BaBr2 (Pnma): setting the minimum direct gap with the pressure

We want to find the pressure at which BaBr2 (Pnma) has a minimum direct gap of 4.004 eV, give or take 0.020 eV. To find it, we run LDA calculations in Quantum ESPRESSO. The crystal structures had been relaxed beforehand with PBEsol. The available settings are limited to 0, 2, 4 and 8 GPa.

At 4 GPa, the first calculation yields 3.744 eV.

The result falls short of the target, but one point alone gives no direction. A second run at 0 GPa yields 4.017 eV.

The result is close enough to the target, so we are done after two runs.

By interpolation between the runs, the setting for exactly 4.004 eV is close to 0.19 GPa.